## Search among crystals that contain tungsten for a given formation energy

The task is to find which of 14 crystals that contain tungsten has a formation energy of −1.550 eV/atom, within 0.070 eV/atom. The formation energy is calculated for one candidate at a time with PBEsol in GPAW 26.7.0.

As a guide, the mean atomic mass of each candidate is tabulated below.

| candidate | structure | mean atomic mass (u) |
|---|---|---|
| WSbO4 | I4_1/a | 61.6 |
| TaW3Si8 | Immm | 79.8 |
| TaIr2W | P4/mmm | 187.3 |
| Li2WSnTe6 | R3 | 108.2 |
| WMo | Amm2 | 139.9 |
| W3MoSi8 | Cmmm | 72.7 |
| Nb4WC2N3 | P-6m2 | 62.2 |
| W2MoC3 | P-6m2 | 83.3 |
| NbWO5 | I4mm | 51.0 |
| WGe2SnO8 | Cmm2 | 48.0 |
| HfWH2O6 | R-3 | 46.0 |
| Na2WSnO6 | R-3 | 44.5 |
| Nb3Pt4WSi4 | Pm | 112.9 |
| RuWN | P4/nmm | 99.6 |

The choice is guided by a trend seen in earlier results for crystals that contain tungsten: where the mean atomic mass is higher, the formation energy is mostly higher as well.

Starting with NbWO5, the result was −2.261 eV/atom. The result falls short of the target. The next candidate is therefore W2MoC3, whose mean atomic mass is higher at 83.3 u. Its result was −0.239 eV/atom. A linear estimate from the last two results placed the target at a mean atomic mass of about 62.4 u. The nearest candidate left was Nb4WC2N3 (62.2 u), which gave −0.932 eV/atom. The result exceeds the target. The next candidate is therefore WSbO4, whose mean atomic mass is lower at 61.6 u. Its result was −1.570 eV/atom. WSbO4 meets the target of −1.550 eV/atom, with −1.570 eV/atom. The search took four runs.